To find which of 11 calcium-doped crystals that contain oxygen reached a change in volume per atom of −0.8 %, within 0.2 %, candidates were calculated singly with SevenNet-0 in SevenNet 0.13.0.

Previous calculations supplied the starting point, namely the distance to the site's neighbours of each candidate, listed here.

| candidate | crystal structure | defect | mean distance to neighbours (Å) |
|---|---|---|---|
| YTaO4 | P2/c | Ca-doped, cell of 24 atoms | 2.53 |
| Sr2TiSnO6 | I4/m | Ca-doped, cell of 40 atoms | 2.82 |
| YCrO4 | I4_1/a | Ca-doped, cell of 24 atoms | 2.47 |
| Sr3Ti2O7 | I4/mmm | Ca-doped, cell of 48 atoms | 2.76 |
| LaLuO3 | P3m1 | Ca-doped, cell of 30 atoms | 2.33 |
| MgCdC2O6 | R-3 | Ca-doped, cell of 40 atoms | 2.31 |
| Ba2YRuO6 | Fm-3m | Ca-doped, cell of 40 atoms | 2.28 |
| Sc2ZnO4 | R3m | Ca-doped, cell of 28 atoms | 2.37 |
| LaAlO3 | R-3c | Ca-doped, cell of 40 atoms | 2.72 |
| Sr2TiFeO6 | Fm-3m | Ca-doped, cell of 40 atoms | 2.75 |
| BaTiO3 | R3m | Ca-doped, cell of 45 atoms | 2.85 |

Earlier results for calcium-doped crystals that contain oxygen showed that those with a larger distance to the site's neighbours mostly had a smaller change in volume per atom, and this guided the choice.

The first candidate was Ca-doped YTaO4, with a change in volume per atom of 3.7 %. The value was too high, pointing to a larger distance to the site's neighbours. The next candidate, Ca-doped BaTiO3 with 2.85 Å, gave −1.3 %. According to a linear estimate, the target corresponded to a distance to the site's neighbours of about 2.82 Å. The best match left was Ca-doped Sr2TiSnO6, at 2.82 Å, giving −0.7 %. With that result, the search had found its crystal after three runs.